For ZrHfSnS6 (single layer), the biaxial strain in its plane is varied until the calculated ionisation energy equals 7.067 eV within 0.010 eV. All runs use r2SCAN in GPAW. All crystal structures had been relaxed with PBE before the present calculations were made. Calculations are available only at the following settings: -1.2, 0, +1.2 and +2.4 %.

The search begins at 0 %, which gives 6.979 eV. The value is too low, and one run alone does not indicate the direction of change. A second run at +2.4 % gives 7.146 eV. Using a linear estimate from the last two runs, the target lies at about +1.3 %. The nearest available setting, +1.2 %, gives 7.067 eV. This satisfies the tolerance, and the search is concluded.

The runs described above are listed below in the order in which they were made.

```
strain (%)  ionisation energy (eV)
0                            6.979
2.4                          7.146
1.2                          7.067
```